This entry determines, by calculations with PBEsol in GPAW, the strain along [001] under uniaxial stress that brings the mean nearest-neighbour distance of HfNiSi (half-Heusler) to 2.4863 Å within 0.0005 Å. The settings open to calculation are restricted to 0, +0.75, +1.5 and +2.25 %.

The search begins at 0 %, which gives 2.4830 Å. The value so far is too low. Since stretching a crystal usually moves its atoms apart, the next setting is +1.5 %, which gives 2.4891 Å.

A straight line through the last two runs reaches the target at about +0.81 %. The nearest available setting, +0.75 %, gives 2.4860 Å. That result lies within the tolerance, and the search is complete.